My aim was to find the strain along [001] under uniaxial stress for which the density of Sc4InN5 (C2/m) comes to 5.254 g/cm³ with an accuracy of 0.005 g/cm³. I did this with PBEsol in VASP. Only -1.6, -0.8, 0, +0.8 and +1.6 % could be used as settings in my runs.

The first calculation was at -0.8 %, and the result was 5.303 g/cm³.
The value so far was too high. Since stretching a crystal usually lowers its density, I moved to +0.8 %, which gave 5.253 g/cm³.
The result is within the tolerance, which ended the search after two runs.